At which strain along [010] under uniaxial stress does the mean nearest-neighbour distance of Ta2WCN2 (Amm2) come to 2.0478 Å, within 0.0010 Å? This is determined below with r2SCAN+rVV10 in VASP 6.6.1. The settings considered here are restricted to -3, -1.5, 0, +1.5 and +3 %.

An initial run is made at -1.5 % and results in 2.0547 Å. It is known that stretching a crystal usually moves its atoms apart. With the current value too high, the calculation was therefore repeated at -3 %, which yielded 2.0475 Å. This lies within the tolerance, and the search was concluded after two runs.